**Choice of pressure for a target density of ZnAl2O4 (spinel)**

We search for the pressure that brings the density of ZnAl2O4 (spinel) to 4.58 g/cm³, within 0.01 g/cm³, using PET-OMat-S calculations in UPET 0.3.1. Runs can be made at 0, 3, 6 and 12 GPa and at no other settings.

The first run, at 0 GPa, gives 4.45 g/cm³.

The result so far is too low. The search continues on the side indicated by the fact that pressure raises the density, with 3 GPa giving 4.52 g/cm³.

By linear estimate from the last two runs, the target lies at about 5.6 GPa. The run at 6 GPa, the nearest setting available, gives 4.59 g/cm³.

With the target of 4.58 g/cm³ met within tolerance, no further run is needed. The search took three runs.